## Locating the strain along [001] under uniaxial stress at which SnPb4Se5 (I4/mmm) reaches a set uniaxial stress

For SnPb4Se5 (I4/mmm), we look for the strain along [001] under uniaxial stress at which the uniaxial stress equals -1.058 GPa to within 0.200 GPa. Each run uses PET-OMAD-S in UPET 0.3.1. Only the settings -1.6, -0.8, +0.8 and +1.6 % can be computed, and the search is restricted to them.

The search begins at +1.6 %, which gives 1.763 GPa.

So far the result is too high. It is known that more stretching needs more tensile stress. This points to -0.8 % as the next setting, which yields -1.048 GPa. With this, the target is met and the search is complete.